### Finding the share of Ta replaced by V that gives TaC (rock salt) a desired density of states near the Fermi level

We ask at which share of Ta replaced by V the density of states near the Fermi level of TaC (rock salt) reaches 0.452 states/eV per atom, within 0.010 states/eV per atom, and answer this with PBEsol calculations in GPAW. We used structures that had previously been relaxed with PBE. Runs are available at 0, 33.3, 66.7 and 100 % and at no other settings.

The first run, at 0 %, gives 0.320 states/eV per atom.

Because the first run was already at a limit of the range and came out too low, the remaining choices all fall on one side. 33.3 % was next in line and produced 0.458 states/eV per atom.

This is within the tolerance of the target value, so the search ends here after two runs.